# A screen of films that contain oxygen for a chosen ionisation energy

We search 11 films that contain oxygen for one with an ionisation energy of 6.06 eV, within 0.10 eV, computing candidates one by one with PBEsol in the unnamed code. Below, each candidate is listed with its mean nearest-neighbour distance from earlier calculations.

```
candidate       crystal structure                     film  mean nearest-neighbour distance (Å)
LaY3O6(11-20)                P3m1                    7.4 Å                                2.187
Zn3CdO4(100)                    –  11 Å, Cd at the surface                                1.945
BiVO4(101)                 I4_1/a                    9.3 Å                                1.795
ScVO4(101)                 I4_1/a                    8.8 Å                                1.772
LaScO3(001)                  Pnma                    5.6 Å                                2.084
LiNbO3(0001)                  R-3                   14.2 Å                                1.922
Sr3SiO(100)                  Pnma                    3.5 Å                                2.554
Na2HfZnO4(010)               C2/m                    6.3 Å                                2.060
MgZnO2(010)                  C2/m                    7.5 Å                                2.034
LiGeBO4(100)                  I-4                    4.5 Å                                1.570
KLaTi2O6(100)               I-42m                    5.5 Å                                1.967
```

For films that contain oxygen, earlier results mostly pair a larger mean nearest-neighbour distance with a lower ionisation energy. Candidates are picked with this in mind.

First up is LaScO3(001): 5.61 eV.

Since the result falls short, the next pick has a smaller mean nearest-neighbour distance: KLaTi2O6(100) at 1.967 Å, yielding 5.13 eV.

The result of KLaTi2O6(100) moved away from the target, against the rule of thumb, so mean nearest-neighbour distance is not all that counts. The search continues. Since the result falls short, the next pick has a smaller mean nearest-neighbour distance: BiVO4(101) at 1.795 Å, yielding 6.07 eV.

That matches the target of 6.06 eV, and the search among crystals stops here.